## Which pressure sets the mean nearest-neighbour distance of SnC (P6_3mc) to a given value

Question: at what pressure does the mean nearest-neighbour distance of SnC (P6_3mc) reach 2.160 Å, within 0.004 Å? I answered this with PET-OMat-S calculations in UPET. The setting can only take the values 0, 4, 8, 12 and 16 GPa.

At 0 GPa the result is 2.199 Å. Current result: too high. Pressure usually brings the atoms closer together, so the correction points one way, and 4 GPa is the next run. It gives 2.177 Å. A straight-line estimate through the last two runs gives about 7.1 GPa. Running the nearest setting, 8 GPa, yields 2.158 Å. That is within the tolerance of the target, so the search stops here after three runs.